A search was made for the biaxial strain in the (0001) plane that brought the volume per atom of ZnSiO3 (R32) to 9.34 Å³, within 0.02 Å³, using calculations with PBE in VASP 6.6.1. Only the settings -1, 0, +1 and +2 % were accessible to the calculations.

A first calculation was carried out at 0 % and gave 9.20 Å³. The current value was too low, and because stretching a crystal usually gives it more volume, the search turned to the side this implied. At +1 % the result was 9.34 Å³. This met the target of 9.34 Å³ within the tolerance, and no further runs were made.